Tuning the mean nearest-neighbour distance of BN (P6_3/mmc) by strain along [11-20] under uniaxial stress

The target is a mean nearest-neighbour distance of 1.439 Å for BN (P6_3/mmc), with a tolerance of 0.001 Å. We vary the strain along [11-20] under uniaxial stress and compute each setting with GFN1-xTB in tblite. The setup permits runs at -3, -2, -1 and 0 %. No intermediate or further settings enter the calculation.

Starting at -2 %, we find 1.432 Å. The current value is too low. Since stretching a crystal usually moves its atoms apart, the search moves to -1 %, which gives 1.439 Å. The value falls within the tolerance. We stop the search.